Task: find the biaxial strain in the (001) plane at which the volume per atom of Ni3Pt3Si2Ge (I-4m2) reached 14.28 Å³, within 0.01 Å³. Calculations were run with PBEsol in VASP. Settings available for the runs: -0.75, 0, +0.75 and +1.5 %. Nothing in between could be run.

Run 1 was made at 0 % and gave 14.20 Å³.

So far the result was too low. It is known that stretching a crystal usually gives it more volume. On that basis +0.75 % was chosen next. It gave 14.27 Å³. That met the target within the tolerance. The search was closed after two runs.